### The pressure that brings HfSnO4 (Cmmm) to a chosen lattice parameter b

Which pressure puts the lattice parameter b of HfSnO4 (Cmmm) at 6.7657 Å, allowing 0.0040 Å either way? Runs with PBEsol in VASP provide the answer. The calculations could be run only at 0, 2.5, 5 and 7.5 GPa.

A first run at 7.5 GPa returns 6.7365 Å.

The result is too low. Basic physics says that pressure usually shortens the lattice parameters. This makes 5 GPa the sensible next setting. It returns 6.7643 Å. That is within the tolerance, so the search ends here.